**Finding the pressure at which Al5GaAs3P3 (P3m1) reaches a target mean nearest-neighbour distance**

This search varies the pressure for Al5GaAs3P3 (P3m1) until its mean nearest-neighbour distance comes within 0.0020 Å of 2.3903 Å. Each run uses r2SCAN in VASP. Runs are possible only at 0, 1, 2 and 4 GPa.

The first run, at 2 GPa, gives 2.3764 Å. Because pressure usually brings the atoms closer together, a value that is too low calls for a step toward 1 GPa. That run yields 2.3850 Å. The linear estimate from the last two runs is about 0.4 GPa. We run at 0 GPa, the closest available setting, and get 2.3941 Å. 0 GPa and 1 GPa sit next to each other in the list of settings. Their results enclose 2.3903 Å, but each misses it by more than the tolerance. The search stops here with 0 GPa as the closest, at 2.3941 Å. A straight line between the two points crosses the target near 0.4 GPa.